We want to find the shear strain between [110] and [001] at which SnO2 (Fd-3m) has a minimum direct gap of 3.61 eV, give or take 0.01 eV. To get there, we run HSE06@PBE in GPAW. The structures themselves were relaxed beforehand with r2SCAN. The runs are limited to 0, +1.5, +3 and +4.5 %, with nothing in between.

First try: +4.5 %, which gives 3.50 eV.
Too low on the first try, and that was at the end of the range, so there is nothing further in that direction. We go to +1.5 %, which comes out at 3.61 eV.
That lands inside the tolerance around the target of 3.61 eV, so we stop.